**Which share of Ga replaced by In gives Ga2TeS2 (I4_1md) the wanted Debye temperature**

I looked for the share of Ga replaced by In that gives Ga2TeS2 (I4_1md) a Debye temperature of 177.10 K, allowing 3.00 K either way. The calculations use PBEsol in the unnamed plane-wave code. The available runs cover 25, 50, 75 and 100 % and nothing in between.

The run at 50 % comes out at 191.92 K. Since the result is too high and one point gives no direction, I add a run at 75 %. It gives 175.64 K. This result meets the target within the tolerance, and two runs were enough. An interpolation between the runs puts exactly 177.10 K at about 72.8 %.